### Search among crystals of space group P6_3mc for a target band gap

Target: a band gap of 0.98 eV, within 0.09 eV. Candidates: 10 crystals of space group P6_3mc. Each is calculated in turn with PW91 in FLEUR MaX-R8.1. Geometries were not relaxed here. They were taken from a relaxation with PBEsol.

The mean atomic mass is known for all candidates and is given here.

\begin{tabular}{lr}
\hline
candidate & mean atomic mass (u) \\
\hline
SnC & 65 \\
CdHgS2 & 94 \\
TiSiC2 & 25 \\
HgS & 116 \\
ZnS & 49 \\
ZrSiC2 & 36 \\
HfC & 95 \\
SiGe & 50 \\
SiC & 20 \\
HfSiC2 & 58 \\
\hline
\end{tabular}

For crystals of space group P6_3mc, earlier results indicate that the band gap is mostly smaller where the mean atomic mass is higher. The search uses this to decide which candidate to try. Run 1 is ZnS. Its band gap comes out as 2.23 eV. Too high, so the search moves to a higher mean atomic mass. HfC has 95 u and gives 0.00 eV. Linear estimate: a mean atomic mass of about 75 u. Nearest remaining candidate: SnC, with 65 u. Result: 0.88 eV. A straight line through the last two points meets the target near a mean atomic mass of 62 u. Among those left, HfSiC2 is nearest with 58 u. Its result is 1.06 eV. This crystal meets the target. Done.